For WSnO5 (Pm), the strain along [001] under uniaxial stress is adjusted until the calculated band gap lies within 0.008 eV of 0.454 eV. All runs use r2SCAN in VASP 6.6.1. Structures: relaxed with PBEsol prior to these calculations. Runs can be performed at 0, +1.2, +2.4 and +3.6 %, and at no other setting.

At 0 % the calculation yields 0.560 eV. With +1.2 %, the next run gives 0.504 eV. This setting was chosen because the first run, made at the outermost available setting, gave a value above the target, which leaves settings on one side only. Assuming a straight line through the last two results, the target lies near +2.3 %. The run is made at the closest available setting, +2.4 %, and gives 0.455 eV. The tolerance is met, and no further runs are needed. The search took three runs.